**Searching crystals that contain aluminium for a crystal with a chosen minimum direct gap**

One of 10 crystals that contain aluminium is wanted with a minimum direct gap of 4.8 eV, within 0.2 eV. Candidates are calculated one at a time with B3LYP, using PySCF 2.15.1. Before these calculations, the crystal structures had been relaxed with a different method, PBEsol.

For every candidate, the mean atomic mass is known in advance and given in the following table.

| candidate | mean atomic mass (u) |
|---|---|
| AlN (wurtzite) | 20.5 |
| Al3SbAsP (P3m1) | 51.4 |
| AlGa2P3 (P3m1) | 43.2 |
| ScAl2InN4 (P4mm) | 33.7 |
| AlGaIn2Sb4 (P-42m) | 101.7 |
| AlInP2 (P3m1) | 50.9 |
| RbAlH4 (I-4m2) | 19.4 |
| AlP (zinc blende) | 29.0 |
| AlAs (zinc blende) | 51.0 |
| Al4Sb3P (P-43m) | 63.0 |

For crystals that contain aluminium, previous calculations show that those with a higher mean atomic mass usually have a smaller minimum direct gap, and the search makes use of this trend.

1. To start with, AlAs is calculated and gives 3.4 eV.
2. The value lies below the target. A lower mean atomic mass is needed, and AlP, with 29.0 u, gives 4.8 eV.

This is within the tolerance of the target value, so this crystal is the answer.